Tuning the lattice parameter c of HfTa3Si4 (Pmmm) by pressure

For HfTa3Si4 (Pmmm), the pressure is varied until the lattice parameter c comes within 0.010 Å of 7.552 Å, with each setting calculated in UPET at the PET-OMAD-S level. Calculations can be performed only at 0, 5, 10 and 20 GPa.

The initial setting is 20 GPa, for which the calculation gives 7.365 Å. So far the result is too low. It is known that pressure usually shortens the lattice parameters. The search is therefore moved to 10 GPa, and 7.441 Å is obtained. A straight line through the last two runs reaches the target at about -4.6 GPa. The nearest available setting, 0 GPa, is used next and gives 7.558 Å. The search therefore ends, the target of 7.552 Å having been reached within the tolerance after three runs.